### Finding the strain along [100] under uniaxial stress that gives TaAlRu2 (P4/mmm) the wanted Fermi velocity

This page tracks a search: what strain along [100] under uniaxial stress brings the Fermi velocity of TaAlRu2 (P4/mmm) to 4.69 ×10⁵ m/s, to within 0.02 ×10⁵ m/s? The calculations use PBE in VASP 6.6.1. The workflow accepts only -1.5, -0.75, 0, +0.75 and +1.5 % as settings, so the answer has to come from this list.

Our first run uses +0.75 % and returns 4.35 ×10⁵ m/s. The result falls short, and a single run does not tell us which way to move. A run at 0 % gives 4.53 ×10⁵ m/s. From the last two runs, a linear estimate gives about -0.67 %. The nearest setting we can use is -0.75 %, and it gives 4.63 ×10⁵ m/s. A straight line through the last two points meets the target at roughly -1.20 %. At -1.5 %, the nearest setting, we get 4.69 ×10⁵ m/s. This lies within the tolerance, so the search stops here after four runs.